Uniaxial stress of ZnSn5O6 (Pmm2) and the strain along [010] under uniaxial stress required for a given value

This entry determines, by calculations with PBE+D3(BJ) in GPAW, the strain along [010] under uniaxial stress that brings the uniaxial stress of ZnSn5O6 (Pmm2) to -0.379 GPa within 0.040 GPa. The settings open to calculation are restricted to -2, -1, +1 and +2 %.

At +1 %, the starting point, the result is 0.196 GPa. The last value was too high, and more stretching needs more tensile stress. Accordingly, -2 % is tried next and yields -0.373 GPa. That result lies within the tolerance, and the search is complete.